Calculations with LDA in VASP 6.6.1 were used to determine the biaxial strain in the (001) plane at which NiPd2PtSi4 (Pm) attains a mean nearest-neighbour distance of 2.363 Å, within 0.001 Å. Within this study, runs can be made at -2, -1, 0, +1 and +2 % and at no other setting.

We started at 0 %, which gives 2.360 Å.

At this stage the result was too low. It is known that stretching a crystal usually moves its atoms apart, so +1 % was chosen next, giving 2.362 Å. The result agrees with the target of 2.363 Å within the tolerance, so the search stopped here.